The search asks which of 11 crystals of space group P6_3/mmc that contain tellurium has a volume per atom of 23.342 Å³, within 0.300 Å³. The volume per atom is calculated with rev-vdW-DF2 in VASP, one candidate at a time. The table below gives the mean atomic mass of each candidate, which was already known before the search began.

```
candidate  mean atomic mass (u)
V2SbTe2                    95.8
WTe2                      146.3
Ni2SbTe2                   98.9
PdTe2                     120.5
Cr2SbTe2                   96.2
MoTe2                     117.0
HfTe2                     144.6
CoTe2                     104.7
TiTe2                     101.0
ReTe2                     147.1
InTe                      121.2
```

Since earlier results for crystals of space group P6_3/mmc that contain tellurium show that those with a higher mean atomic mass mostly also have a larger volume per atom, the mean atomic mass served as a guide in choosing the next candidate.

The search begins with HfTe2, and the calculation gives 30.328 Å³.

That result is too high, so the next candidate is a crystal with a lower mean atomic mass: CoTe2, whose mean atomic mass is 104.7 u. It gives 23.126 Å³.

That result matches the target of 23.342 Å³, so this crystal is the one that was sought.